# Search over biaxial strain in the (001) plane for a set strain normal to the plane in TaNb3As2P2 (Cm)

Target: a strain normal to the plane of 0.93 % for TaNb3As2P2 (Cm), within 0.20 %. The setting varied is biaxial strain in the (001) plane, and each run uses PBEsol in GPAW 26.7.0. No settings other than -2, -1, +1 and +2 % are available for calculation.

The first run, at -2 %, gives 1.86 %. With the result too high and given that a crystal that is stretched in a plane usually gets thinner across it, the search moves to -1 %: 0.92 %. This is within the tolerance, so the search ends. An exact value of 0.93 % would lie at roughly -1.01 %, interpolated between runs.